## Tuning the mean nearest-neighbour distance of MnCo2 (CdI2 type) by pressure

Problem: find the pressure for which the mean nearest-neighbour distance of MnCo2 (CdI2 type) equals 2.402 Å within a tolerance of 0.001 Å. Calculations use r2SCAN in VASP. Consider only 0, 2.5, 5 and 7.5 GPa, since runs at any other setting are not possible here.

We begin at 0 GPa and obtain 2.408 Å.

The current result is too high. It is known that pressure usually brings the atoms closer together. The search therefore moves to 2.5 GPa, which gives 2.402 Å. The tolerance is satisfied, and the search is complete.